The aim is to find, among 8 crystals that contain oxygen, a crystal whose band gap is within 0.10 eV of 2.27 eV. Each candidate is calculated in turn with PBE in SIESTA. The table lists the formation energy of each candidate from previous calculations.

\begin{tabular}{lr}
\hline
candidate & formation energy (eV/atom) \\
\hline
NbRuO4 (I-4m2) & -1.7847 \\
ScNbPb2O6 (Pmm2) & -2.4364 \\
HfVO4 (P2\_1/c) & -2.9162 \\
VWCO (P3m1) & -0.5692 \\
Zr4HfO10 (R-3m) & -3.4501 \\
TaAlO4 (I4\_1/a) & -2.8668 \\
LaFeBi2O6 (R3) & -1.7146 \\
Mg2Zn3O5 (C2/m) & -1.9837 \\
\hline
\end{tabular}

Since earlier results for crystals that contain oxygen show that a higher formation energy mostly goes with a smaller band gap, the choice follows this trend.

We start with TaAlO4, whose band gap comes out as 3.52 eV.

This is too high, so a crystal with a higher formation energy follows: Mg2Zn3O5 (-1.9837 eV/atom), which gives 1.70 eV.

A linear estimate from the last two results places the target at a formation energy of about -2.2603 eV/atom. The closest remaining candidate is ScNbPb2O6, at -2.4364 eV/atom, which gives 2.32 eV.

It is thus the crystal sought, identified after three runs.